The task was to find the share of W replaced by Ta that brought the formation energy of WSiGe (Cm) to −0.27 eV/atom, within 0.01 eV/atom. Calculations were done with PBEsol in the unnamed code. Only the settings 0, 25, 50, 75 and 100 % were accessible to the calculations.

Starting at 50 %, we obtained −0.30 eV/atom.

The result fell short of the target. To find the direction, a second run followed at 25 %, which gave −0.27 eV/atom.

This was within the tolerance, and the search ended after two runs.